This section shows how the thickness of a film with (110) faces needed for an ionisation energy of 4.565 eV in Ga2GeTe (I-42d) can be found by calculation. We accept a deviation of 0.005 eV and use PBEsol in the unnamed code. Only the settings 4.2, 8.4, 12.6 and 16.8 Å are available for the calculations.

We begin at 8.4 Å and obtain 4.621 eV. This is too high. Since a single run does not tell us in which direction to go, we make a second run at 16.8 Å, which gives 4.563 eV. The result, 4.563 eV at 16.8 Å, is close enough to 4.565 eV, and the search ends here after two runs.